# A crystal with a chosen volume per atom among crystals of two elements

Among 9 crystals of two elements, we look for one with a volume per atom of 66.98 Å³, within 0.80 Å³. Each candidate is calculated in turn with PBE in VASP 6.6.1. The candidates and their known mean atomic masses are as follows.

\begin{tabular}{lr}
\hline
candidate & mean atomic mass (u) \\
\hline
SiB6 (P4mm) & 13.3 \\
Mg2B3 (R-3m) & 16.2 \\
B2C (I4/mmm) & 11.2 \\
Ti2O (Pn-3m) & 37.2 \\
Zr2S5 (Pmm2) & 49.0 \\
Cs2Sn (antifluorite) & 128.2 \\
Nb3Cd (P6\_3/mmc) & 97.8 \\
Al6N (Cm) & 25.1 \\
LiC4 (Cmmm) & 11.0 \\
\hline
\end{tabular}

The choice of candidate follows a pattern seen earlier for crystals of two elements. Where the mean atomic mass is higher, the volume per atom is mostly larger as well.

For Mg2B3, calculated first, the result is 11.35 Å³.

Since the value falls short of the target, Nb3Cd follows, with a higher mean atomic mass of 97.8 u. It yields 18.73 Å³.

The last value is too low. A higher mean atomic mass points to Cs2Sn, at 128.2 u, which gives 67.11 Å³.

This result lies within the tolerance, which identifies the crystal being searched for.